The aim is to identify which of 10 crystals that contain lithium has a minimum direct gap of 1.90 eV within 0.10 eV. Candidates are calculated one after another with PBE in SIESTA. The formation energy of each candidate, known from earlier calculations, is listed below.

\begin{tabular}{lr}
\hline
candidate & formation energy (eV/atom) \\
\hline
Li2CO3 (C2/m) & -1.8348 \\
LiScAg2Cl6 (Fm-3m) & -1.3314 \\
LiRuN (P6\_3mc) & -0.2416 \\
Li3AsO4 (I4/mmm) & -1.6064 \\
LiNbO3 (Cmcm) & -2.5104 \\
BaLiLaHf3O9 (P3m1) & -3.2887 \\
Li3PO4 (I4/mmm) & -1.8883 \\
Na2LiScCl6 (Fm-3m) & -2.0127 \\
SrLi4Te2Br2 (P4/mmm) & -1.3605 \\
CaLiAlF6 (P-31c) & -3.7807 \\
\hline
\end{tabular}

Earlier results for crystals that contain lithium show that those with a higher formation energy mostly have a smaller minimum direct gap. This is used to guide the choice of candidates.

For Li3PO4, the first candidate, the calculated minimum direct gap is 2.78 eV. A higher formation energy is sought in the next candidate because the last result lies above the target. This leads to SrLi4Te2Br2, with −1.3605 eV/atom, which gives 2.45 eV. Drawing a straight line through the last two points, the target should sit near a formation energy of −0.4808 eV/atom. LiRuN is nearest among those left, with −0.2416 eV/atom, and comes out at 0.96 eV. From the last two results, a linear estimate points to a formation energy of roughly −0.9475 eV/atom. Among those left, LiScAg2Cl6 is closest with −1.3314 eV/atom. It returns 1.84 eV. The search ends here, since this crystal reaches the target of 1.90 eV within the tolerance after four runs.